Here it is shown how one of 11 crystals that contain titanium can be found with a band gap within 0.10 eV of 0.42 eV. Each calculation is made with PBEsol in ABINIT 10.8.3 and covers a single candidate.

Before the search is started, the known values of mean nearest-neighbour distance for the candidates are listed, taken from earlier calculations.

```
candidate,structure,mean nearest-neighbour distance (Å)
BaSrTi2O6,Cm,2.05
Li2TiMoO6,R3,1.87
ZrTiO4,P-4m2,1.98
Sr3ZrTi2O9,P-3m1,2.11
HfTi2CN2,P3m1,2.15
TiZnO3,R-3,1.90
HfTi,P4/mmm,2.99
KScTi2O6,I-42m,2.04
TiNiSn,half-Heusler,2.54
BaSr2Ti3O9,P-3m1,2.11
Zr2TiSnS8,C2/m,2.49
```

Earlier results for crystals that contain titanium show that those with a larger mean nearest-neighbour distance mostly have a smaller band gap. This is used to guide the choice of the next candidate.

A value of 2.23 eV is obtained for Sr3ZrTi2O9, the first candidate. The result lies above the target. For this reason TiNiSn is taken next, as its mean nearest-neighbour distance is larger (2.54 Å). A value of 0.47 eV is obtained. This crystal is therefore the one that was looked for, and the search is complete.